Which of 10 crystals that contain molybdenum has a formation energy of −0.729 eV/atom, within 0.020 eV/atom? We calculate the formation energy with rev-vdW-DF2 in Quantum ESPRESSO 7.5, one candidate at a time.

Earlier calculations provide the following values of the mean nearest-neighbour distance for the candidates.

| candidate | structure | mean nearest-neighbour distance (Å) |
|---|---|---|
| NbMo3Se8 | P-6m2 | 2.55 |
| NbMo3Te8 | P-6m2 | 2.76 |
| Mo4SeS | P-3m1 | 2.53 |
| Ta2Mo2Se7S | P3m1 | 2.55 |
| W2MoSnS8 | P-6m2 | 2.46 |
| NbMo3S8 | P-6m2 | 2.43 |
| TaMo3Te8 | P-6m2 | 2.76 |
| Mo2TeSeS2 | P3m1 | 2.49 |
| ReMoTe2S2 | P-6m2 | 2.57 |
| NbW2MoTe8 | Pmm2 | 2.75 |

Among crystals that contain molybdenum, a larger mean nearest-neighbour distance mostly goes with a higher formation energy, as earlier results show. The search uses this to choose its candidates.

We begin with NbMo3S8 and obtain −1.069 eV/atom.

Since the value is too low, we choose NbMo3Se8, with a larger mean nearest-neighbour distance of 2.55 Å. The calculation gives −0.721 eV/atom.

This crystal is therefore the one the search looks for.